Calculations with rVV10, performed in the unnamed code, are used to determine the biaxial strain in the (001) plane at which the minimum direct gap of Ge2Sn2Se3S (Pm) equals 0.64 eV to within 0.02 eV. Within this study, a crystal can be evaluated at -1.5, 0, +1.5 and +3 % only.

A first calculation is made at +1.5 % and returns 0.96 eV. The value is too high. Since one run alone does not indicate the direction, a further calculation is performed at 0 %. It yields 0.88 eV.

The last step brought the value closer but fell short, so the setting is advanced to −1.5 %. The result is 0.63 eV. This value satisfies the tolerance, and the search therefore ends. Interpolating between the calculated points, the setting for exactly 0.64 eV is estimated at about −1.44 %.